This section locates the biaxial strain in its plane at which the calculated effective hole mass of GeP (single layer) equals 0.51 mₑ, within 0.03 mₑ. All runs use PBEsol in GPAW 26.7.0. Runs can be carried out only at -1, -0.5, 0, +0.5 and +1 %, with no intermediate settings.

A first calculation at 0 % returns 0.41 mₑ. Too low, but a single point leaves the direction open, so a second run follows at -1 %. It yields 0.35 mₑ. The wrong direction was taken, so the next run lies on the other side, at +0.5 %. It gives 0.50 mₑ. The search is complete after three runs, since this value matches the target within the tolerance.

The runs, in the order carried out, are collected in the following table.

| strain (%) | hole mass (mₑ) |
|---|---|
| 0 | 0.41 |
| -1 | 0.35 |
| 0.5 | 0.50 |